The share of Si replaced by Cr is varied until the density of states near the Fermi level of WSi2 (I4/mmm) lies within 0.020 states/eV per atom of 0.291 states/eV per atom. The density of states near the Fermi level is obtained with vdW-DF-cx in SIESTA. Structure relaxation had been done separately with PBEsol. Only the settings 0, 5.56, 10 and 25 % are available for calculation.

The first run, at 25 %, gives 0.555 states/eV per atom. At the starting setting, which lies at one end of the range, the value came out too high. All remaining candidates lie on one side of this setting. Of these, 10 % was run next. Its result is 0.304 states/eV per atom. This is within the tolerance. The search is complete.